So, for ZnSe (zinc blende): which thickness of a film with (110) faces brings its electron affinity to 4.05 eV, to within 0.01 eV? We'll work it out with PBE, using GPAW 26.7.0. Keep in mind that the choices are 6, 8, 10 and 12 Å. We can't do a run at any other setting.

First try: 6 Å, which gives 3.79 eV. Here the first run already used the outermost setting and landed too low. With only one side left to try, we take 8 Å, and the result is 3.88 eV. The last step went the right way but not far enough, so we go further, to 12 Å. That gives 4.05 eV. That's within the tolerance of the target, so we can stop here.